Target mean nearest-neighbour distance for LuNi2B2C (I4/mmm): search over biaxial strain in the (110) plane

The question for LuNi2B2C (I4/mmm) is which biaxial strain in the (110) plane gives a mean nearest-neighbour distance of 1.8562 Å within 0.0010 Å. Runs with optB88-vdW in SIESTA 5.4.2 settle it. The setting can take the values 0, +1.2, +2.4 and +3.6 %, and runs at intermediate settings are not possible.

The search begins at 0 %, which gives 1.8536 Å. Setting +2.4 % is tried next and gives 1.8685 Å. The choice follows from the last result being too low, since stretching a crystal usually moves its atoms apart. Since the target falls between the values at 0 % and +2.4 %, the next run is at +1.2 %. The result is 1.8606 Å. The search ends without a match. Settings 0 % and +1.2 % are neighbours, and their results enclose 1.8562 Å, yet both fall outside the tolerance. Closest is 0 % at 1.8536 Å. Linear interpolation puts the target near +0.4 %.

Table of runs to date, in the order performed:

| strain (%) | mean nearest-neighbour distance (Å) |
|---|---|
| 0 | 1.8536 |
| 2.4 | 1.8685 |
| 1.2 | 1.8606 |